Using MACE-MPA-0+D3(BJ) in MACE 0.3.16, I look for the share of Se replaced by S at which In2CdSe4 (I-4) reaches a lattice parameter c of 11.513 Å, within 0.020 Å. The settings I can compute are limited to 0, 25, 50, 75 and 100 %.

My first run is at 25 %. It gives 11.600 Å. This is too high. A single run does not tell me the direction, so I add a run at 0 % and get 11.692 Å. A straight line through the last two runs reaches the target at about 49 %. The nearest available setting is 50 %, which gives 11.501 Å. The value is close enough to 11.513 Å, so I end the search after three runs.